Protocol: the biaxial strain in the (010) plane needed for a target volume per atom of Ni2Pd2Si3Ge (Pm)

The question is at which biaxial strain in the (010) plane the volume per atom of Ni2Pd2Si3Ge (Pm) reaches 13.632 Å³, within 0.004 Å³. I answer it with PBEsol calculations in VASP 6.6.1. The set of settings I can compute is fixed to -0.75, 0, +0.75 and +1.5 %, and no other setting can be checked.

At 0 %, the first calculation yields 13.581 Å³.
The last run left the value too low. Given that stretching a crystal usually gives it more volume, the next setting should be +0.75 %. With it I get 13.635 Å³.
This is close enough to 13.632 Å³, so no further run is needed.